Locating a crystal with a set volume per atom among crystals of three elements

Among 11 crystals of three elements, a volume per atom of 13.122 Å³, within 0.800 Å³, is sought. Each candidate is calculated in turn with PET-MAD-S 1.6 in UPET.

The candidates and their known mean atomic mass are as follows.

```
candidate   structure  mean atomic mass (u)
PdPtSi2        Pmn2_1                    89
NaAgCl2          Pmmn                    50
Zr6Al16Co7      Fm-3m                    48
Mg2AlPd         F-43m                    46
BaHgTe2          R-3m                   148
WMoN2        P6_3/mmc                    77
Ca3AsN           Pnma                    42
GaIn2Sb3         Imm2                   111
In4AuIr          R-3m                   141
Sc3InC          Pm-3m                    52
VSbO5            Amm2                    36
```

Within crystals of three elements, earlier results show mean atomic mass and volume per atom mostly rising together, a higher mean atomic mass with a larger volume per atom. This guides the search. Zr6Al16Co7 is calculated first and gives 14.815 Å³. This is too high, so the next candidate has a lower mean atomic mass: Ca3AsN, with 42 u. It gives 21.324 Å³. Ca3AsN gives a result further from the target, contrary to the rule of thumb. So more than mean atomic mass matters. Next, because the value is too high, comes VSbO5, whose mean atomic mass of 36 u is lower. Its result is 12.622 Å³. This is within the tolerance, and the search stops at this crystal after three runs.